Using UPET with PET-MAD-S 1.6, we determined which share of Se replaced by Te brings the lattice parameter a of HfSn2Se6 (single layer) to 4.0006 Å, allowing a deviation of 0.0090 Å. Runs are available at 0, 16.7, 50 and 83.3 % and at no other settings.

The initial setting of 16.7 % results in 3.8437 Å. Since the first value is below the target and its dependence on the setting is not yet known, a second run at 0 % was made. The result is 3.8158 Å. This moves away from the target. Going in the opposite direction to 83.3 % yields 4.0017 Å. As this falls within the tolerance, the search stops, having taken three runs in total.